This section seeks the thickness of a film with (110) faces for which InAs (zinc blende) attains an ionisation energy of 5.094 eV, allowing a deviation of 0.010 eV. The ionisation energy is calculated with PBEsol using Quantum ESPRESSO 7.5. Runs were possible at 4.3, 8.6, 12.9 and 17.2 Å only, and the discussion below is confined to these settings.

A first run is made at 8.6 Å, yielding 4.905 eV. This value is below the target, and a single run does not reveal in which direction the setting should change. A second calculation is therefore made at 12.9 Å, giving 4.854 eV.

The previous step took the value further from the target. Reversing direction, a run at 4.3 Å yields 5.090 eV. This lies within the tolerance, and the search therefore ends after three runs.